At which biaxial strain in the (0001) plane does CaLiGaAs2 (P3m1) have a volume per atom of 20.18 Å³, to within 0.06 Å³? Calculations with r2SCAN in GPAW are used to answer this. At present, the calculations can be carried out at -3.6, -2.4, -1.2 and 0 % only.

At 0 %, the first result is 21.35 Å³. The value so far is too high. Because stretching a crystal usually gives it more volume, the next run uses -1.2 %, which gives 20.97 Å³. A straight line through the last two runs reaches the target at about -3.7 %. The nearest available setting is -3.6 %, which gives 20.20 Å³. This lies within the tolerance, so the search ends here.